### Determination of the biaxial strain in the (100) plane at which MgSiAs2 (I-42d) attains a specified density

For MgSiAs2 (I-42d), runs with HSE06 in VASP were used to locate the biaxial strain in the (100) plane that gives a density of 3.75 g/cm³ ± 0.01 g/cm³. Results exist for the settings -4.5, -3, -1.5 and 0 % only. Intermediate settings were not computed.

The first run, at 0 %, gives 3.60 g/cm³. As stretching a crystal usually lowers its density, and the value obtained so far was too low, the search continued with -1.5 %. The result was 3.66 g/cm³.

Continuing in the same direction, the calculation at -4.5 % gives 3.79 g/cm³. A linear estimate from the last two results places the target near -3.6 %. The closest setting, -3 %, gives 3.72 g/cm³. The closest result, 3.72 g/cm³, was obtained with -3 %, but it is not within the tolerance. Neither is the result of the neighbouring setting. The two settings, -4.5 % and -3 %, give values on either side of 3.75 g/cm³, and a linear estimate places the target at approximately -3.6 %.